This search targets a band gap of 5.954 eV (within 0.010 eV) for LiAlO2 (R-3m), varying the strain along [1-100] under uniaxial stress. All runs use PBE in Quantum ESPRESSO 7.5. Runs can be performed at 0, +0.8, +1.6 and +2.4 %, but not at any intermediate setting.

Starting at +2.4 %, we obtain 5.852 eV.

A value that is too low at an end setting leaves only one direction open. Moving that way, we try +1.6 % next and find 5.948 eV.

That result meets the target of 5.954 eV within the tolerance, and we stop after two runs.